**Matching a required bulk modulus within crystals of space group Pc**

Among 11 crystals of space group Pc, which one has a bulk modulus of 71 GPa to within 5 GPa? I find out by calculating candidates one by one with SevenNet-l3i5, in SevenNet 0.13.0. From earlier calculations, the candidates have the volumes per atom shown here.

```
candidate    volume per atom (Å³)
TiVO4                      10.545
CaLi2ZrS4                  19.904
MgZnPI                     28.281
HfSnS4                     20.860
TiWO4                      10.844
ScTaO4                     11.253
Mg2SiGeN4                  11.479
HfGeO4                     10.728
AlGa2BAs2N2                14.982
ZrSnS4                     21.203
TiSnS4                     19.814
```

In earlier results for crystals of space group Pc, crystals with a larger volume per atom mostly had a lower bulk modulus. I rely on this when picking the next candidate. Beginning with TiVO4, I get 189 GPa. Too high. I therefore pick ZrSnS4, whose volume per atom is larger at 21.203 Å³, and obtain 52 GPa. On a straight line through the last two results the target lies at a volume per atom of about 19.725 Å³, so I go to TiSnS4, which comes nearest among the rest at 19.814 Å³. It yields 54 GPa. Too low. I therefore pick AlGa2BAs2N2, whose volume per atom is smaller at 14.982 Å³, and obtain 74 GPa. This crystal meets the target of 71 GPa, so the search ends here.